The task: find the biaxial strain in the (100) plane at which ZrO2 (P2_1/c) has a volume per atom of 12.03 Å³, give or take 0.02 Å³. Calculations with PBE, run in VASP, will answer it. In this tutorial, the only settings we can run are -1.6, -0.8, 0, +0.8 and +1.6 %.

The first calculation, at +0.8 %, gives 12.15 Å³. So far the value is too high. Since stretching a crystal usually gives it more volume, the next setting should lie on the side this points to, so we try −0.8 %. It gives 11.91 Å³. From the last two runs, a linear estimate puts the target at roughly 0.00 %. We take 0 %, the nearest available setting, and obtain 12.03 Å³. This result is close enough to the target of 12.03 Å³, and the search stops here after three runs.

Here is a summary of all the runs, arranged in the order in which they were performed.

| strain (%) | volume per atom (Å³) |
|---|---|
| 0.8 | 12.15 |
| −0.8 | 11.91 |
| 0 | 12.03 |